### Finding the biaxial strain in the (001) plane that gives YSc2N3 (C2/m) the wanted volume per atom

At which biaxial strain in the (001) plane does the volume per atom of YSc2N3 (C2/m) reach 12.459 Å³, within 0.010 Å³? I answer this question with MACE-MPA-0+D3(BJ) calculations in MACE 0.3.16. The settings at which I am able to carry out runs are 0, +0.5, +1 and +1.5 %.

I begin at 0 %, which gives 12.357 Å³.

My result is too low at this point. Since stretching a crystal usually gives it more volume, the next setting should be +0.5 %. It gives 12.454 Å³. This result lies within the tolerance of the target value, so no further run is needed.